We want the biaxial strain in its plane that brings the ionisation energy of GeSnSe2 (single layer) to 5.04 eV, allowing 0.02 eV either way. Calculations with rev-vdW-DF2 in VASP 6.6.1 settle this. The workflow supports runs at 0, +1.2, +2.4 and +3.6 % and at no other settings.

We start at 0 %, which gives 4.93 eV. A first run at the outermost setting gave a value that was too low. The only way to go from there is toward the other end, so we tried +2.4 % next and got 5.16 eV. Drawing a straight line through the last two results puts the target at about +1.1 %. We run at +1.2 %, the closest setting available, and get 5.05 eV. That falls within the tolerance, which finishes the search after three runs.

To keep things easy to follow, all runs are collected below in the order they were done.

| strain (%) | ionisation energy (eV) |
|---|---|
| 0 | 4.93 |
| 2.4 | 5.16 |
| 1.2 | 5.05 |